**Target volume per atom of Ta6AlAg (Pm-3): determination of the biaxial strain in the (001) plane**

Target: a volume per atom of 16.623 Å³ for Ta6AlAg (Pm-3), within 0.020 Å³, set by biaxial strain in the (001) plane. Runs use LDA in GPAW. Runs can be performed at -0.75, 0, +0.75 and +1.5 % and at no other setting.

The search begins at +1.5 %, giving 17.117 Å³. So far the value is too high, and stretching a crystal usually gives it more volume. This points to +0.75 %, which gives 16.948 Å³.

By a straight line through the last two results, the target lies at about -0.69 %. Run at the nearest setting, -0.75 %: 16.622 Å³. The target 16.623 Å³ is met within the tolerance, which ends the search after three runs.